This search looks for the pressure at which CaLiAlAg (F-43m) has a density of 4.24 g/cm³, within 0.03 g/cm³. Each run uses PBE in GPAW 26.7.0. Runs are available only at 0, 2.5, 5, 7.5 and 10 GPa.

At 0 GPa, the first run gives 3.72 g/cm³. So far the result is too low. Because pressure raises the density, the search moved to 2.5 GPa. That run gave 3.93 g/cm³. The step went the right way. It did not reach the target, so 5 GPa is next. It gives 4.10 g/cm³. From a straight line through the last two runs, the target lies at about 7.1 GPa. At 7.5 GPa, the nearest setting, the result is 4.25 g/cm³. The target of 4.24 g/cm³ is reached within the tolerance. The search ends here after four runs.